### Tuning the maximum atomic spin moment of V2TeO2 (I4_1md) by pressure

At what pressure does V2TeO2 (I4_1md) attain a maximum atomic spin moment of 1.003 μB, to within 0.030 μB? Calculations with SCAN in VASP 6.6.1 are used to answer this. The geometries were taken from an earlier relaxation with PBEsol. Within this study, a crystal can be evaluated at 0, 5, 10 and 15 GPa only.

Starting at 0 GPa, one obtains 1.691 μB. The initial calculation was made at an extreme setting and produced a value above the target. This leaves only settings on one side, and the search proceeds to 10 GPa, for which the result is 1.386 μB.

Although the change was in the right direction, the target was not reached. Continuing to 15 GPa yields 1.005 μB. This is within the tolerance around the target, and no further runs are needed. The search required three runs in total.